**Matching a target volume per atom within crystals that contain aluminium**

From 8 crystals that contain aluminium, find one with a volume per atom of 21.32 Å³, to within 0.50 Å³. Candidates are calculated singly with MACE-MPA-0 in MACE.

For all candidates, the mean atomic mass is given below:

```
candidate      structure  mean atomic mass (u)
La2AlGaSe6        P4/mmm                    85
YAl4BN6             P3m1                    24
ScAlAu      half-Heusler                    90
TaAlW              P-6m2                   131
Al3Ga2AsN6            Cm                    32
AlGaBi2            P-4m2                   129
Zn3Al6In              P1                    47
Al3InAs3N             Cm                    54
```

To choose the next candidate, use the trend seen earlier for crystals that contain aluminium: those with a higher mean atomic mass mostly have a larger volume per atom. The search begins with Zn3Al6In, which gives 17.40 Å³. Too low. Next is Al3InAs3N, chosen for its higher mean atomic mass of 54 u, and it gives 21.39 Å³. This is the crystal that was looked for, so the search ends here.